Here's the question. At what share of Si replaced by Ge does the longitudinal speed of sound of Si (diamond) reach 5.32 km/s, within 0.10 km/s? We answer it with PBEsol calculations in GPAW 26.7.0. We can't pick any setting we like. We can run at 0, 12.5, 62.5, 87.5 and 100 %, and only there.

First run: 12.5 %. Result: 7.89 km/s.
That's too high. One run doesn't tell us which way to go. So we try 87.5 % next. It gives 5.28 km/s.
Close enough to 5.32 km/s. We can stop.
Between the runs, an interpolation puts exactly 5.32 km/s near 86.4 %.